Which of 13 crystals of two elements has a minimum direct gap of 1.1 eV, within 0.2 eV? We calculate the minimum direct gap for one candidate at a time with AM05 in SIESTA 5.4.2. Structure relaxation was done with PBEsol prior to the calculations listed here.

Each candidate's mean atomic mass is already known. It is listed below.

| candidate | structure | mean atomic mass (u) |
|---|---|---|
| Ge3N4 | Fd-3m | 39.13 |
| AlP | wurtzite | 28.98 |
| Al2O3 | R3m | 20.39 |
| ZrS2 | P2_1/c | 51.78 |
| SiC | R3m | 20.05 |
| SiSn | R3m | 73.40 |
| Si9Sn | Imm2 | 37.15 |
| SiO2 | C2/c | 20.03 |
| HfO2 | Pca2_1 | 70.16 |
| Si9Ge5 | R3m | 43.99 |
| SiO2 | Pna2_1 | 20.03 |
| TiO2 | P4_2/mnm | 26.62 |
| ScN | P6_3/mmc | 29.48 |

The choice follows a trend seen in earlier results for crystals of two elements. When the mean atomic mass is higher, the minimum direct gap is mostly smaller. Candidate 1 is Al2O3, with a result of 4.1 eV. Too high. We pick a candidate with a higher mean atomic mass, Si9Ge5 (43.99 u). The result is 1.0 eV. This crystal meets the target of 1.1 eV. The search ends here.